### Selecting from crystals of space group Cmm2 by minimum direct gap

Which of 12 crystals of space group Cmm2 has a minimum direct gap of 3.84 eV within 0.10 eV? Minimum direct gap is calculated one candidate at a time with HSE06@PBE in GPAW. Geometries come from a relaxation with PBEsol. Known mean atomic mass of each candidate:

\begin{tabular}{lr}
\hline
candidate & mean atomic mass (u) \\
\hline
ZrSi2GeO8 & 29 \\
Ga2AsP & 61 \\
HfGe2SnO8 & 48 \\
In5B3N8 & 45 \\
SiGeSn2O8 & 39 \\
Ca2MgZnI2N2 & 56 \\
Ga3In5N8 & 56 \\
Al3GaSb2As2 & 68 \\
ZrSiSn2O8 & 40 \\
Ca2MgHgI2N2 & 73 \\
Mg3HgSe2S2 & 62 \\
Ca2MgCdI2N2 & 62 \\
\hline
\end{tabular}

For crystals of space group Cmm2, earlier results link a higher mean atomic mass mostly to a smaller minimum direct gap. The choice of candidates follows this.

The first candidate, Ga2AsP, gives 1.98 eV.

Since the target is undershot, the next candidate is ZrSiSn2O8, whose mean atomic mass is lower at 40 u, and it returns 3.82 eV.

Close enough to 3.84 eV, so this is the crystal sought.